I look for the pressure that gives Ta3VO10 (Pm) a change in volume per atom of -4.17 %, within 0.10 %. Method: PBEsol, run in VASP. My choice is limited to 2, 4, 6 and 8 GPa.

At 4 GPa the result is -2.37 %. The result is too high. With only one point I do not know which way to move, so I run 6 GPa: -3.30 %. From a straight line through the last two runs: about 7.9 GPa. Next run at 8 GPa, the closest I can use. Result: -4.19 %. That is within the tolerance, so I stop here.